Search of crystals of space group P4/mmm for a specified value of mean nearest-neighbour distance

From a set of 12 crystals of space group P4/mmm, a crystal with a mean nearest-neighbour distance of 2.0621 Å is sought, with a tolerance of 0.0300 Å. The mean nearest-neighbour distance is computed for one candidate at a time using AM05 in SIESTA.

The table below gives the known mean atomic mass of every candidate.

| candidate | mean atomic mass (u) |
|---|---|
| TiSnPb2O6 | 67.7 |
| TaMoC2 | 75.2 |
| Al2TeS | 53.4 |
| CrMoN2 | 44.0 |
| CaCuO2 | 33.9 |
| Sr2TaRuO6 | 55.3 |
| NbAl2Ni4Mo | 59.7 |
| LaYN2 | 64.0 |
| CaIn2Sn | 97.1 |
| Ba2ZrTiO6 | 51.0 |
| Sr2ZrNbO6 | 45.5 |
| MnFe4Co3 | 56.9 |

In earlier results for crystals of space group P4/mmm, those with a higher mean atomic mass have mostly shown a larger mean nearest-neighbour distance. The search makes use of this relation when selecting candidates. Starting with LaYN2, the result obtained is 2.5451 Å. The target has been exceeded, which calls for a lower mean atomic mass. The next candidate is CrMoN2, with 44.0 u, and the result is 2.0902 Å. This is the crystal that was sought, and the search concludes here.